Using PBE in VASP 6.6.1, runs on ZrHf3O8 (P-4m2) are made at several values of biaxial strain in the (001) plane until the minimum direct gap comes to 4.252 eV, within 0.030 eV. The accessible settings are limited to -2.4, -1.2, 0, +1.2 and +2.4 %, and the answer is therefore confined to these values.

The series began at 0 %, with a result of 4.358 eV. The value exceeds the target, and one run alone does not indicate the direction. A second run at -2.4 % gave 4.529 eV. According to a linear estimate based on the last two runs, the target lies at about +1.5 %. The nearest possible setting is +1.2 %, and it gave 4.234 eV. This result falls within the accepted tolerance around the target of 4.252 eV. No further setting was tested.